The question is which of 9 crystals of space group R-3m has an elastic constant C12 of 94.0 GPa, within 5.0 GPa. I calculated the elastic constant C12 one candidate at a time with MACE-MPA-0 in MACE 0.3.16.

Here is the mean nearest-neighbour distance for each candidate, taken from earlier calculations:

| candidate | mean nearest-neighbour distance (Å) |
|---|---|
| Li4GaIn2As | 2.765 |
| AlInCu2O4 | 1.918 |
| Co3Ru2Si10 | 2.350 |
| Al5In2 | 2.878 |
| ZrTiO4 | 2.116 |
| CoNiGe4 | 2.458 |
| Zr5C2O3 | 2.298 |
| Cu5Pt | 2.430 |
| CoIrSi4 | 2.336 |

I chose the next candidate using a trend from earlier results: for crystals of space group R-3m, a larger mean nearest-neighbour distance mostly means a lower elastic constant C12. I started with CoIrSi4, which gives 142.1 GPa. With the value too high, the next candidate is Li4GaIn2As, with a larger mean nearest-neighbour distance (2.765 Å). It yields 30.7 GPa. Linearly, the last two results point to a mean nearest-neighbour distance of about 2.521 Å. The nearest remaining crystal is CoNiGe4 with 2.458 Å. It comes out at 96.8 GPa. That matches 94.0 GPa, so this is the crystal I was after, found in three runs.